# Which pressure brings the volume per atom of Si6SnC7 (R3m) to a set value?

We look for the pressure that brings the volume per atom of Si6SnC7 (R3m) to 10.95 Å³, with a tolerance of 0.04 Å³. Each run uses PET-OMat-S in UPET. You can run the calculation only at 0, 2, 4 and 8 GPa.

Run one uses 4 GPa and returns 11.04 Å³. The current value is too high. From physics we know that pressure lowers the volume per atom, so 8 GPa is the sensible next choice. It yields 10.84 Å³. The target of 10.95 Å³ lies between the results for 4 GPa and 8 GPa, which are neighbours among the available settings. Neither result falls within the tolerance, so the search ends without a match. The closest is 4 GPa with 11.04 Å³, and linear interpolation puts the target at about 5.8 GPa.